Task: find which of 12 crystals that contain rubidium has a minimum direct gap of 3.2 eV, within 0.3 eV. Minimum direct gap calculated one candidate at a time with r2SCAN in VASP.

Volume per atom for each candidate, from earlier calculations:

```
candidate   structure  volume per atom (Å³)
Rb2SnF6         Fm-3m                  18.3
CsRbSnI5Br       Imm2                  44.0
Rb2SiF6         Fm-3m                  16.4
RbKInAgCl6      F-43m                  28.0
RbIO3             R3m                  18.6
RbAgCl2         P-3m1                  27.4
RbCa4AsO3       P-6m2                  24.5
Rb2KScF6         I4/m                  18.2
Rb2KTaO8        I-42m                  16.1
RbAsF6            R-3                  14.8
RbCdHCO3        P-6m2                  14.4
RbKSe3         Cmc2_1                  32.6
```

Among crystals that contain rubidium, those with a larger volume per atom have mostly had a smaller minimum direct gap in earlier results, so the search uses volume per atom as a guide.

Began with Rb2SnF6, which gives 6.5 eV. Too high, so the search moves to a larger volume per atom. RbKInAgCl6, with 28.0 Å³, gives 1.5 eV. Linear estimate: volume per atom about 24.7 Å³. Closest remaining candidate RbCa4AsO3 (24.5 Å³): 2.1 eV. Below target, so smaller volume per atom next: RbIO3, volume per atom 18.6 Å³, gives 3.2 eV. Accepted as the crystal looked for. Total: four runs.